**Lattice parameter a across crystals of the CsCl type that contain arsenic: a screening study**

The question is which of 11 crystals of the CsCl type that contain arsenic has a lattice parameter a of 3.355 Å, within 0.030 Å. The lattice parameter a is calculated for one candidate at a time with PBE in VASP 6.6.1.

The table below lists the mean atomic mass, already known, for each candidate.

```
candidate  mean atomic mass (u)
BiAs                        142
IrAs                        134
ZnAs                         70
GaAs                         72
BeAs                         42
TaAs                        128
NbAs                         84
AsO                          45
InAs                         95
BAs                          43
AsI                         101
```

Guiding the choice is a trend seen in earlier results for crystals of the CsCl type that contain arsenic, where a higher mean atomic mass mostly goes with a larger lattice parameter a. A first calculation, for BAs, yields a lattice parameter a of 2.940 Å. With the result too low, InAs is chosen for its higher mean atomic mass of 95 u. It yields 3.572 Å. From a linear estimate through the last two results, the target lies near a mean atomic mass of 77 u. The closest remaining candidate is GaAs, at 72 u, which gives 3.372 Å. Its value matches the target of 3.355 Å within the tolerance, so the search ends here.